# The elastic constant C12 of crystals of four elements and the search for a wanted value

The question here is which of 13 crystals of four elements has an elastic constant C12 of 22.97 GPa, within 4.00 GPa. The elastic constant C12 is calculated with PBE in the unnamed plane-wave code, for one candidate at a time. For each of the candidates, the volume per atom has been determined in previous calculations. The values are as follows.

```
candidate	structure	volume per atom (Å³)
TiSnPb2O6	P4mm	13.9
ScAlCu2O4	P-3m1	11.6
LiZnFe2As2	P4mm	14.4
MnAlCoSi	F-43m	11.2
La2YAl3O9	P4/mmm	10.8
KScTi2O6	P4/mmm	11.5
HfZn2SnO6	R3	11.9
VAu3Se3S	R3m	27.3
Ca4BiSbO	I4mm	26.5
HgSnCO	R3m	17.2
ScPb2SbO6	P4/mmm	13.8
LaZr2CuO6	P4/mmm	14.0
KSn2BiO6	Fm-3m	13.7
```

Earlier results for crystals of four elements show that those with a larger volume per atom mostly have a lower elastic constant C12. This guides the choice among the candidates. For the first candidate, HgSnCO, the elastic constant C12 is found to be 58.91 GPa. Since the result exceeds the target, we turn to a larger volume per atom and take Ca4BiSbO, with 26.5 Å³, which gives 24.87 GPa. This meets the target 22.97 GPa within the tolerance, and the search among the crystals concludes after two runs.